Selecting a crystal from crystals that contain titanium by its bulk modulus

The aim of this numerical experiment is to find, among 14 crystals that contain titanium, one whose bulk modulus is 186.17 GPa within 4.00 GPa. The bulk modulus is calculated with PET-OMat-S in UPET, one candidate at a time.

The table below gives, for each candidate, the formation energy obtained in earlier calculations.

```
candidate           formation energy (eV/atom)
TiAlNiRu (P4mm)                        -0.6608
ZrTiC2 (P4/nmm)                        -0.8224
TiNbN2 (P3m1)                          -1.0843
Ti3GaN4 (Pm-3m)                        -1.2446
Ti7C3N4 (I4mm)                         -1.4172
ZrTiAs2 (P3m1)                         -1.0216
Hf3TiN2 (Cc)                           -1.2887
Ti2Ni2SiGe (R3m)                       -0.7110
TiNbAl2Rh4 (Pmm2)                      -0.6452
Ti2NiMo (P4/mmm)                       -0.2784
TiNbCo6 (P4/mmm)                       -0.2094
Ti2TaNi3Ge3 (Amm2)                     -0.5401
Ti4C3N (Pm-3m)                         -1.1347
TiCrN (P3m1)                           -0.8733
```

Since earlier results for crystals that contain titanium show a lower bulk modulus mostly accompanying a higher formation energy, this relation serves as a guide in the search.

1. We begin with ZrTiAs2, and the calculation gives 116.43 GPa.
2. Since the result lies below the target, we turn to a crystal with a lower formation energy, namely Hf3TiN2 at -1.2887 eV/atom. It gives 187.28 GPa.

This crystal thus meets the target within the tolerance, which concludes the search after two runs.